# Dependence of the volume per atom of In2BiSb (P4mm) on biaxial strain in the (110) plane

Sought: the biaxial strain in the (110) plane that gives In2BiSb (P4mm) a volume per atom of 28.51 Å³ ± 0.07 Å³. Method: PBE+D3(BJ). Program: VASP. Calculations are available only at -2.4, -1.2, 0, +1.2 and +2.4 %.

Starting at +1.2 %, the value obtained is 28.91 Å³.

The result is too high. The next setting, 0 %, was taken on the side indicated by the fact that stretching a crystal usually gives it more volume. It gave 28.49 Å³.

The deviation from the target 28.51 Å³ is within the tolerance, so the search stops here.

Interpolation between the runs puts the exact value of 28.51 Å³ at about +0.06 %.